Target: a density of 7.78 g/cm³ for LuYO3 (P3m1), within 0.02 g/cm³. The biaxial strain in the (0001) plane is varied, and each run is calculated with LAK in VASP. Calculations are available only at -3, -1.5, 0, +1.5 and +3 %.

The first run, at 0 %, gives 7.67 g/cm³. The current value is too low, and stretching a crystal usually lowers its density. The search therefore moves to -1.5 %, which yields 7.78 g/cm³. At -1.5 %, with 7.78 g/cm³, the target is met. In total, two runs were needed.